This section identifies which of 10 crystals that contain yttrium has an elastic constant C12 of 177.3 GPa, within 2.0 GPa. We calculated candidates one by one with HSE06 in the unnamed code. The table below lists the formation energy of each candidate from earlier calculations.

```
candidate,structure,formation energy (eV/atom)
CaYFe2O5,P4/mmm,-2.401
Y3Zn2Cu,P4/mmm,-0.343
Y3Zn2Au,P4/mmm,-0.571
Y3InO,Pm-3m,-1.504
Y3Mg2Sn,P-3m1,-0.415
YScCO,P6_3mc,-1.959
Y3CuN,Pm-3m,-0.691
Y3Zn2Ag,P4/mmm,-0.384
Y3ZnN,Pm-3m,-0.899
Y3MgN,Pm-3m,-0.798
```

Earlier results for crystals that contain yttrium show that those with a higher formation energy mostly have a lower elastic constant C12. We used this to guide the choice.

The first candidate is Y3Zn2Cu. Its elastic constant C12 is 47.4 GPa. To raise the result, we chose CaYFe2O5, whose formation energy is lower (-2.401 eV/atom). This gives 177.9 GPa. The result lies within the tolerance. This crystal is the one sought for a target of 177.3 GPa, found after two runs.